### Dependence of the band gap of RbLaSn2O6 (P4/mmm) on the biaxial strain in the (100) plane

For RbLaSn2O6 (P4/mmm), the biaxial strain in the (100) plane is varied until the calculated band gap equals 1.18 eV within 0.02 eV. All runs use PBEsol in VASP 6.6.1. Calculations are available only at the settings -0.75, 0, +0.75 and +1.5 %.

The search begins at +1.5 %, where the result is 1.06 eV.
The result of the first run, made at an end of the range, is too low. Only settings on one side are left, and +0.75 % comes next, giving 1.19 eV.
This is close enough to the target of 1.18 eV, and the search stops.